At which pressure does the volume per atom of In3Ag3Sn2 (Pmm2) come to 22.675 Å³, within 0.080 Å³? Calculations with r2SCAN in VASP 6.6.1 give the answer. Results can be looked up for the settings 0, 1, 2 and 4 GPa, but not for any intermediate setting.

Starting at 0 GPa, we obtain 23.332 Å³. We know that pressure lowers the volume per atom. With the value too high, the next run uses 1 GPa and gives 22.902 Å³. The value moved toward the target, though not far enough. A run further on, at 2 GPa, gives 22.527 Å³. Neither 1 GPa nor 2 GPa, which are adjacent settings, gives a result within the tolerance, although 22.675 Å³ falls between their results. Of the two, 2 GPa is closer, with 22.527 Å³. A linear estimate places the crossing at about 1.6 GPa.